The task is to find the share of Rb replaced by Ag at which RbBr (rock salt) has a density of 6.8 g/cm³. A deviation of 0.2 g/cm³ is allowed. Each run uses PET-OMAD-S in UPET 0.3.1. Settings in between cannot be run. The allowed settings are 0, 25, 50, 75 and 100 %.

The first run is at 0 %. It gives 3.4 g/cm³. The first run sits at one end of the available settings. Its value is too low. Settings on one side remain to be tried. Next comes 25 %, with a result of 4.0 g/cm³. The result moved toward the target and stopped short. The next setting is 50 %, further on. It yields 4.8 g/cm³. The step went in the right direction. It was not large enough. At 75 % we get 5.7 g/cm³. The direction was right, but the step was too small. The next run is at 100 %. The result is 6.8 g/cm³. The value lies within the tolerance. We stop after five runs.